## Solving for biaxial strain in the (110) plane: the mean nearest-neighbour distance of Zr2CuSe4 (spinel)

For Zr2CuSe4 (spinel), we search for the biaxial strain in the (110) plane at which the mean nearest-neighbour distance equals 2.442 Å within 0.001 Å. All runs use PBEsol in VASP. Only -0.5, 0, +0.5 and +1 % are available as settings for the runs.

We begin with +0.5 %. The result is 2.450 Å. The current result is too high. We use the fact that stretching a crystal usually moves its atoms apart and choose 0 % as the next setting. This run gives 2.446 Å.

A linear estimate puts the target at about -0.50 %. The closest available setting is -0.5 %, which yields 2.442 Å. The result meets the target 2.442 Å within the tolerance, and we stop here after three runs.